**The minimum optical phonon frequency of crystals of space group R3m: looking for a match**

Among 15 crystals of space group R3m, we are looking for one whose minimum optical phonon frequency is 20 cm⁻¹, to within 4 cm⁻¹. Each candidate is calculated in turn with PET-MAD-S 1.6 in UPET.

Here are the values of mean nearest-neighbour distance for the candidates, known from earlier calculations.

\begin{tabular}{lr}
\hline
candidate & mean nearest-neighbour distance (Å) \\
\hline
HfVSiN & 2.2306 \\
Cu3AsSe3S & 2.3168 \\
GeSn2Pb & 2.7360 \\
AlBSb2 & 2.3920 \\
Si9C & 2.2127 \\
Zn5Te2Se2S & 2.4559 \\
Zr2TaNb2N5 & 2.2163 \\
TiTaNb2N4 & 2.1519 \\
GaIn6As5N2 & 2.3975 \\
In7Sb2As4P & 2.6467 \\
HfTaSiC & 2.3383 \\
Cd2Hg5Se7 & 2.6718 \\
Y2ScInN4 & 2.3516 \\
Ge3SnPb4 & 2.7477 \\
NaAsNF & 2.0861 \\
\hline
\end{tabular}

For crystals of space group R3m, earlier results point to an opposite trend: a larger mean nearest-neighbour distance mostly means a lower minimum optical phonon frequency. That trend guides our choice.

Our first calculation is for AlBSb2, with a result of 66 cm⁻¹. The value lies above the target, so we turn to In7Sb2As4P, whose mean nearest-neighbour distance of 2.6467 Å is larger. It comes out at 23 cm⁻¹. That makes this crystal the one we wanted, and the search is done.